The strain along [001] under uniaxial stress at which Ta2W2Si5Ge3 (Pm) attains a volume per atom of 14.861 Å³, within 0.020 Å³, is sought through calculations with PBEsol in GPAW. The runs are restricted to 0, +1.2, +2.4 and +3.6 %.

Run one, at +2.4 %, gives 14.720 Å³. The result is too low, and because stretching a crystal usually gives it more volume, the correction points toward +3.6 %. The run there gives 14.848 Å³. The target of 14.861 Å³ is thus met within the tolerance.